Which of the 12 films that contain nitrogen has a minimum direct gap of 3.0 eV? A result within 0.1 eV is accepted, and the minimum direct gap is obtained for each candidate separately from PBEsol calculations in VASP 6.6.1. The following values of the mean nearest-neighbour distance are available from earlier calculations.

| candidate | crystal structure | film | mean nearest-neighbour distance (Å) |
|---|---|---|---|
| YScInN3(110) | I4mm | 4.7 Å | 2.2096 |
| Li4PC2N3(110) | Amm2 | 8.0 Å | 1.5901 |
| Ga2AsN(100) | Pmn2_1 | 7.1 Å | 2.0352 |
| AlGaAsN(11-20) | P3m1 | 5.4 Å | 2.0034 |
| Mg2Be4P3N(010) | Cm | 5.3 Å | 1.9840 |
| GaInSbN(11-20) | P3m1 | 7.7 Å | 2.1328 |
| Sc5InN6(100) | C2/m | 6.8 Å | 2.2069 |
| LiMgN(101) | P4_2/mmc | 5.8 Å | 2.0832 |
| AlGa2N3(010) | Immm | 8.3 Å | 2.0547 |
| HfWN2O2(010) | Pc | 5.0 Å | 1.9013 |
| LaCN2Cl(010) | P2_1/m | 6.0 Å | 1.7725 |
| Al5P3N2(110) | – | 10 Å, N at the surface | 2.1109 |

Earlier results for films that contain nitrogen show a tendency for a larger mean nearest-neighbour distance to go with a smaller minimum direct gap, and this tendency guides the search. The search is begun with GaInSbN(11-20), for which 0.4 eV is obtained. The value lies below the target. A candidate with a smaller mean nearest-neighbour distance is therefore needed, and LaCN2Cl(010), with 1.7725 Å, is calculated, giving 3.0 eV. The search is concluded here, as this crystal gives the required value.